Ti3VSi2Ge2 (Pmmm): the pressure at which a target volume per atom is reached

The question is at which pressure the volume per atom of Ti3VSi2Ge2 (Pmmm) reaches 13.889 Å³, within 0.070 Å³. It is answered by PET-OMAD-S calculations in UPET. The runs are restricted to 0, 4, 8 and 12 GPa.

The search is started at 4 GPa, where 14.050 Å³ results.

It is known that pressure lowers the volume per atom. With the current value too high, the search was therefore moved to 8 GPa, which gave 13.676 Å³.

Between the neighbouring settings 4 GPa and 8 GPa the target of 13.889 Å³ is crossed, yet neither result falls within the tolerance. The best result, 14.050 Å³, was obtained at 4 GPa. If a straight line is drawn between the two results, 13.889 Å³ is reached at about 5.7 GPa.